Among 13 crystals of space group P2_1/c that contain oxygen, one with a band gap of 4.10 eV, within 0.20 eV, is to be found. Candidates are calculated one at a time with PBE in the unnamed plane-wave code.

Earlier calculations give the following values of volume per atom for the candidates.

| candidate | volume per atom (Å³) |
|---|---|
| ZrO2 | 12.020 |
| Y2Si2O7 | 13.197 |
| LiLa2RuO6 | 12.639 |
| VO2 | 9.341 |
| TiGeO4 | 10.216 |
| LuScAl2O6 | 11.337 |
| SnSe2O6 | 16.049 |
| Y2TiNiO6 | 11.408 |
| HfSe2O6 | 16.901 |
| La2CoRuO6 | 12.550 |
| TiRuO4 | 9.808 |
| YScAl2O6 | 11.544 |
| HfNbO4 | 12.462 |

Among crystals of space group P2_1/c that contain oxygen, a larger volume per atom has mostly gone with a larger band gap in earlier results. The choice is guided by this.

1. The first candidate is ZrO2, with a band gap of 3.65 eV.
2. Too low. Next comes La2CoRuO6, whose volume per atom is larger (12.550 Å³). Result: 0.00 eV.
3. The rule of thumb fails for La2CoRuO6: its result lies further from the target. The volume per atom therefore does not decide alone. More candidates follow. To bring the result up, HfSe2O6 is calculated next, with a larger volume per atom of 16.901 Å³. It gives 4.23 eV.

HfSe2O6 meets the target of 4.10 eV with 4.23 eV, after three runs.